Dependence of the Fermi velocity of AlRu (CsCl type) on pressure

For AlRu (CsCl type), the pressure is sought at which the Fermi velocity comes to 5.834 ×10⁵ m/s, with a tolerance of 0.020 ×10⁵ m/s. The runs are LAK calculations performed in VASP. The available runs are restricted to 0, 3, 6 and 12 GPa, and no intermediate settings can be computed.

A first calculation at 0 GPa gives 5.637 ×10⁵ m/s.

The search began at an extreme of the available settings. The value obtained there was too low, which leaves only settings on one side. Of these, 6 GPa is taken next and gives 5.827 ×10⁵ m/s. With this result inside the tolerance, the search ends.